Volume per atom of Zr4Cr3N7 (C2/m) as a function of strain along [100] under uniaxial stress

The question is what strain along [100] under uniaxial stress brings the volume per atom of Zr4Cr3N7 (C2/m) to 10.537 Å³, give or take 0.009 Å³. It is settled by PBEsol calculations in VASP. No setting other than -3, -2, -1 and 0 % can be run.

The search begins at 0 %, which gives 10.598 Å³.

The value so far is too high. Since stretching a crystal usually gives it more volume, the next setting is -1 %, on the side this points to. It gives 10.541 Å³. This is close enough, and the search ends.